I wanted to find which of 11 crystals of space group P-3m1 has a minimum direct gap of 0.904 eV, within 0.100 eV, calculating the minimum direct gap for one candidate at a time with r2SCAN+rVV10 in VASP. The table below gives the mean nearest-neighbour distance of each candidate, taken from earlier calculations.

```
candidate	mean nearest-neighbour distance (Å)
Rb2Al2Sb2O7	1.98
CdH2O2	1.24
K2Al2Sb2O7	1.95
ZnCdTe2	2.75
Cs2Al2Sb2O7	1.99
ZrSnS4	2.57
In2Ge2S5	2.61
Sc2Ge2Te5	2.91
Pb2Bi2Se5	2.96
Sc2Ge2Se5	2.71
HfPtSe4	2.59
```

I guide the choice by a trend seen in earlier results for crystals of space group P-3m1: those with a larger mean nearest-neighbour distance mostly have a smaller minimum direct gap.

1. Starting candidate: Pb2Bi2Se5, result 0.728 eV.
2. Since the value falls short of the target, I took Sc2Ge2Te5, whose mean nearest-neighbour distance is smaller at 2.91 Å. The result was 0.776 eV.
3. To bring the value up, I picked Sc2Ge2Se5, with a smaller mean nearest-neighbour distance (2.71 Å), and got 0.953 eV.

That matches the target of 0.904 eV within the tolerance, so this is the crystal I was after.